Sought here is the pressure at which SrBi2O6 (P-31m) attains a lattice parameter c of 5.027 Å, within 0.020 Å, as calculated with PBEsol in SIESTA. For this search, the permitted settings are 0, 2.5, 5 and 7.5 GPa and no others.

The first run, at 0 GPa, gives 5.274 Å.

So far the value is too high. Since pressure usually shortens the lattice parameters, the next setting lies on the side that corrects this, and 2.5 GPa gives 5.150 Å.

From a linear estimate through the last two runs, the target lies at about 5.0 GPa. The closest setting, 5 GPa, gives 5.037 Å.

With this, the search is complete after three runs.

All runs described above are listed below in the order in which they were made.

<table>
<tr><th>pressure (GPa)</th><th>c (Å)</th></tr>
<tr><td>0</td><td>5.274</td></tr>
<tr><td>2.5</td><td>5.150</td></tr>
<tr><td>5</td><td>5.037</td></tr>
</table>